### Finding a crystal with the right density among crystals that contain hafnium

The question here is which of 14 crystals that contain hafnium has a density of 12.035 g/cm³, within 0.200 g/cm³. We calculate the density one candidate at a time with PET-OMAD-S in UPET.

The table below gives the mean atomic mass of each candidate, which we know in advance.

```
candidate           mean atomic mass (u)
ZrHf2TiN4 (Cm)                     69.01
HfTaNbN3 (P3m1)                    82.39
HfNb2C3 (Immm)                     66.72
Hf3TiO8 (C2/m)                     59.28
Hf2CoNi3Si4 (Cm)                   70.43
HfTa2C3 (P2/m)                     96.07
Zr3Hf4N7 (R-3m)                    77.55
Hf3TiH8 (I4/mmm)                   49.28
CaHfO2F2 (R3m)                     48.09
HfTiC2 (Cm)                        62.59
HfNb2Mo3N6 (P-6m2)                 61.35
HfTiSiGe (Cmm2)                    81.77
Hf5NbC3 (P31m)                    113.49
ZrHfGe2O8 (P422)                   45.25
```

Earlier results give a useful rule for crystals that contain hafnium: where the mean atomic mass is higher, the density is mostly higher as well. We let this guide the choice.

First up is Hf3TiH8, with a density of 10.060 g/cm³. As the result falls short of the target, HfNb2C3, with a higher mean atomic mass of 66.72 u, is calculated next and gives 9.739 g/cm³. That went the wrong way: HfNb2C3 took us away from the target. The mean atomic mass is only a rough guide. With the value below the target, HfTiSiGe is tried next for its higher mean atomic mass of 81.77 u. The result is 8.294 g/cm³. With HfTiSiGe we actually got further from the target, which the rule of thumb didn't predict. Clearly the mean atomic mass doesn't decide everything. As the result falls short of the target, Hf5NbC3, with a higher mean atomic mass of 113.49 u, is calculated next and gives 11.988 g/cm³. This is the crystal we were looking for, so the search ends here.